Which of 11 crystals that contain bismuth has a band gap of 1.11 eV, within 0.10 eV? To answer this, I calculated the band gap of one candidate after another with PBE in SIESTA. I took the geometries from a prior relaxation with r2SCAN. The mean atomic mass of each candidate is already known and is listed in the following table.

<table>
<tr><th>candidate</th><th>structure</th><th>mean atomic mass (u)</th></tr>
<tr><td>CsMnBi</td><td>P4/nmm</td><td>132</td></tr>
<tr><td>YAl2BiO6</td><td>P-3m1</td><td>45</td></tr>
<tr><td>NaHf2BiO6</td><td>P4mm</td><td>68</td></tr>
<tr><td>AlBiO3</td><td>P6_3/mmc</td><td>57</td></tr>
<tr><td>Ba2TaBiO6</td><td>P4/mmm</td><td>76</td></tr>
<tr><td>BiS2</td><td>C2/m</td><td>91</td></tr>
<tr><td>KHf2BiO6</td><td>Fm-3m</td><td>70</td></tr>
<tr><td>LaAl2BiO6</td><td>R32</td><td>50</td></tr>
<tr><td>K3TaBi2O9</td><td>P4/mmm</td><td>57</td></tr>
<tr><td>NaZr2BiO6</td><td>P4mm</td><td>51</td></tr>
<tr><td>Cu2AuBi</td><td>F-43m</td><td>133</td></tr>
</table>

For crystals that contain bismuth, earlier calculations show that the band gap mostly falls as the mean atomic mass rises: a higher mean atomic mass usually comes with a smaller band gap. This guided my choice.

1. The band gap of Cu2AuBi, the first candidate, is 0.00 eV.
2. To raise the result, I turned to BiS2, which has a lower mean atomic mass of 91 u. Its result is 1.11 eV.

That is within the tolerance of the target, and I stopped the search at this crystal.